The aim is to find the biaxial strain in the (001) plane at which the density of BaZnPdAs2 (C2/m) equals 6.86 g/cm³ to within 0.01 g/cm³. Calculations were performed with PET-OMAD-S in UPET. Within this data set, the setting takes the values 0, +0.8, +1.6 and +2.4 % only.

Starting at 0 %, the calculation gives 7.07 g/cm³. The result is too high. The side of the next step is fixed by the fact that stretching a crystal usually lowers its density, and the run at +0.8 % gave 7.00 g/cm³. A linear estimate based on the last two runs gives about +2.40 %. Of the available settings, +2.4 % is closest. It yields 6.86 g/cm³. This is within the tolerance, and the search ends after three runs.

The following table lists all runs in chronological order.

```
strain (%)	density (g/cm³)
0	7.07
0.8	7.00
2.4	6.86
```